This section looks among 11 crystals that contain antimony for one whose band gap lies within 0.08 eV of 0.71 eV. Each candidate was calculated in turn with PBE in GPAW 26.7.0. Before these calculations, I relaxed the crystal structures with PBEsol.

Below, each candidate is listed with its mean atomic mass, which is already known.

```
candidate          mean atomic mass (u)
RbMnSb (P4/nmm)                    87.4
Ga2SbAs (P-4m2)                    84.0
In3Sb2N (P3m1)                    100.3
Sb2O3 (Pccn)                       58.3
Al4Sb3P (P-43m)                    63.0
ScPb2SbO6 (Fm-3m)                  67.7
AlGaSbAs (Pmm2)                    73.3
Ga5SbP4 (I-4)                      59.4
In6BiSbAs2P2 (C2)                 102.6
VSbSe4 (Imma)                      81.4
Ga2In2SbP3 (Amm2)                  73.0
```

The choice was guided by earlier results for crystals that contain antimony, in which a higher mean atomic mass mostly came with a smaller band gap.

A first calculation for Al4Sb3P gave 0.86 eV.

As the result was above the target, the next candidate needed a higher mean atomic mass. ScPb2SbO6, with 67.7 u, gave 2.73 eV.

The result for ScPb2SbO6 moved away from the target, against the rule of thumb, so the mean atomic mass is not all that counts. To bring the value down, I chose In3Sb2N, whose mean atomic mass is higher at 100.3 u. Its result was 0.00 eV.

From the last two results, a linear estimate pointed to a mean atomic mass of about 91.8 u. Among the remaining candidates, RbMnSb was closest, with 87.4 u, and its result was 0.66 eV.

This crystal is the one that was sought, and the search ended after four runs.